**The gap between filled and empty levels of point defects in crystals that contain hafnium and the selection of a candidate**

Which of 15 point defects in crystals that contain hafnium has a gap between filled and empty levels of 3.051 eV, within 0.100 eV, is settled here by calculating the candidates one after another with PBE in Quantum ESPRESSO 7.5. Listed in the following table is the distance to the site's neighbours of each candidate, as obtained in earlier calculations.

| candidate | crystal structure | defect | mean distance to neighbours (Å) |
|---|---|---|---|
| HfTiSn2S8 | C2/m | Sb-doped, cell of 24 atoms | 2.532 |
| ZrHfO4 | Cmmm | Si-doped, cell of 24 atoms | 1.879 |
| HfSi2SnO8 | I-4m2 | 12.5% B | 1.497 |
| HfTiGe2O8 | Cmmm | V-doped, cell of 24 atoms | 1.956 |
| HfTi3O8 | P2/m | 6.25% F | 2.158 |
| ZrHfSi2O8 | I-4m2 | Bi-doped, cell of 36 atoms | 2.069 |
| Hf3TiO8 | P-43m | Ta-doped, cell of 48 atoms | 1.896 |
| Li2HfMoO6 | R3 | W-doped, cell of 40 atoms | 1.942 |
| BaSrHfTiO6 | F-43m | F-doped, cell of 40 atoms | 2.161 |
| Sr2HfTiO6 | I4/m | N-doped, cell of 40 atoms | 2.077 |
| HfSiC2 | Cm | 10% Sc | 2.155 |
| HfO2 | P2_1/c | 12.5% N | 2.272 |
| HfWO5 | Pmma | Nb-doped, cell of 28 atoms | 1.982 |
| SrLi2HfGe2 | P-62m | As-doped, cell of 36 atoms | 2.641 |
| Zr3HfO8 | P-42m | Ti-doped, cell of 24 atoms | 1.885 |

As earlier results for point defects in crystals that contain hafnium show, those with a larger distance to the site's neighbours tend to have a smaller gap between filled and empty levels, which serves as a guide in choosing candidates.

First, V-doped HfTiGe2O8 is calculated, giving a gap between filled and empty levels of 0.616 eV. To bring the value up, the next candidate is Si-doped ZrHfO4, whose distance to the site's neighbours is smaller at 1.879 Å. The result is 3.080 eV. The tolerance is satisfied, which identifies this crystal as the one the search was looking for.